## Pressure needed for a given volume per atom in SiS2 (I-42d)

This search varies the pressure for SiS2 (I-42d). The target is a volume per atom of 18.29 Å³, give or take 0.20 Å³. The calculations use PBEsol in the unnamed plane-wave code. The runs are limited to 0, 1.5, 3 and 6 GPa.

A run at 0 GPa comes first. It gives 21.71 Å³. The value so far is too high. We know that pressure lowers the volume per atom. This points to 3 GPa as the next setting. It gives 19.69 Å³.

A linear estimate from the last two runs points to about 5.1 GPa. We run at 6 GPa, the closest setting available. The result is 18.37 Å³. This is close enough to the target of 18.29 Å³. The search is complete.